Adjusting biaxial strain in the (110) plane to reach a chosen density in Zn2SeS (P-4m2)

Aim: find the biaxial strain in the (110) plane at which the density of Zn2SeS (P-4m2) reaches 4.534 g/cm³, within 0.006 g/cm³. Calculations with PBE in VASP answer this. Calculations can be done at -1.5, -0.75, 0, +0.75 and +1.5 % and at no other setting.

Run 1 is at 0 %. It gives 4.596 g/cm³.
The value is too high. We know that stretching a crystal usually lowers its density. So we move to +1.5 %. The result is 4.537 g/cm³.
The run at +1.5 % gives 4.537 g/cm³. This meets the target of 4.534 g/cm³. Total: two runs.